At which pressure does the lattice parameter a of Hf2Nb (P-3m1) reach 3.1330 Å, to within 0.0020 Å? Calculations with MACE-MPA-0 in MACE 0.3.16 are used to find out. Runs are possible at 0, 1, 2 and 4 GPa and at no other settings.

The search starts at 1 GPa. The result there is 3.1627 Å. So far the result is too high. Given that pressure usually shortens the lattice parameters, the setting on the side indicated is 4 GPa, and it yields 3.1333 Å. The result falls within the tolerance, so no further runs are needed. In all, two runs were made.